Using VASP 6.6.1 with PBEsol, candidates from 13 films with (110) faces are calculated one by one until the surface energy matches 2.554 J/m² within 0.100 J/m². For each candidate, the mean nearest-neighbour distance was obtained in earlier calculations. The values are collected here.

| candidate | crystal structure | film | mean nearest-neighbour distance (Å) |
|---|---|---|---|
| MgO(110) | rock salt | 4.5 Å | 2.0576 |
| AlN(110) | rock salt | 4.3 Å | 1.9849 |
| CdPtPb(110) | half-Heusler | 6.9 Å | 2.7641 |
| Ta(110) | bcc | 11.6 Å | 2.7792 |
| Ta2N(110) | I4_1/amd | 4.6 Å | 2.0200 |
| YZnPt(110) | I4mm | 5.0 Å | 2.6381 |
| CaLaCd2(110) | Heusler | 8.1 Å | 3.2412 |
| CoGe(110) | CsCl type | 6.1 Å | 2.4289 |
| TaAlRu2(110) | P4/mmm | 6.5 Å | 2.5877 |
| ScInN2(110) | P4/mmm | 11.4 Å | 2.2317 |
| ScNi2Sb(110) | Heusler | 8.7 Å | 2.5520 |
| MnAu4(110) | I4/m | 13.6 Å | 2.7654 |
| LiHg(110) | CsCl type | 9.2 Å | 2.8025 |

Among films with (110) faces, earlier results show that a larger mean nearest-neighbour distance mostly goes with a lower surface energy. We use this to choose the next candidate. As a first candidate, CoGe(110) gives 0.847 J/m². Since the result is too low, we pick a crystal with a smaller mean nearest-neighbour distance, namely AlN(110) (1.9849 Å), and get 3.726 J/m². The last two results, joined by a straight line, point to a mean nearest-neighbour distance of about 2.1656 Å. Of those left, ScInN2(110) with 2.2317 Å is nearest. It yields 1.042 J/m². Taking a straight line through the last two points, the target falls at a mean nearest-neighbour distance of about 2.0927 Å. Nearest among the rest is MgO(110) at 2.0576 Å, giving 2.476 J/m². This crystal matches the target of 2.554 J/m² within the tolerance, so it is the one we were looking for.